## Maximum zone-centre vibration frequency of ZnO (rock salt) as a function of share of Zn replaced by Mg

Here the maximum zone-centre vibration frequency of ZnO (rock salt) should come out at 470 cm⁻¹, within 4 cm⁻¹. The unknown is the share of Zn replaced by Mg. We search for it with PBEsol runs in the unnamed code. Only a fixed set of settings is allowed: 0, 25, 50, 75 and 100 %.

At 100 %, the starting point, the value is 535 cm⁻¹. The first setting was the outermost one available. Its value was too high. So the remaining choices all lie on one side. We try 75 % next and obtain 512 cm⁻¹. A linear estimate from the last two points puts the target near 29 %. We run at 25 %, the closest setting on offer, and get 472 cm⁻¹. That lies within the tolerance. The search is complete after three runs.